For InSe (single layer), the strain along the line at right angles to a shortest lattice vector under uniaxial stress is varied until the minimum direct gap reaches 1.44 eV, within 0.01 eV. Each value comes from PBEsol in SIESTA 5.4.2. The geometries used here were relaxed with PBE in a separate step. Settings available for runs: -1.2, 0, +1.2 and +2.4 %. Intermediate values are not covered.

A first run at 0 % yields 1.53 eV. The value is too high. With a single point the direction is unclear, so we try +2.4 %, which gives 1.36 eV. The last two runs, joined by a straight line, point to about +1.3 %. The closest setting we can use is +1.2 %, giving 1.45 eV. That is close enough to the target of 1.44 eV, and no further runs are needed.